The aim is to locate the pressure for which the mean nearest-neighbour distance of Ba2CdTeS6 (I4/m) comes to 2.6628 Å within 0.0005 Å, using PBEsol in GPAW. Runs are only possible at 0, 1.5, 3 and 4.5 GPa, so the answer has to come from one of those settings.

A first calculation at 1.5 GPa comes out at 2.6616 Å.
At this point the result is too low. We know that pressure usually brings the atoms closer together, so the search moves to 0 GPa, and that run gives 2.6642 Å.
No available setting hits the target. The neighbouring settings 0 GPa and 1.5 GPa bracket 2.6628 Å, yet both miss it by more than the tolerance, with 1.5 GPa coming closest at 2.6616 Å. Interpolating linearly between them puts the target at roughly 0.8 GPa.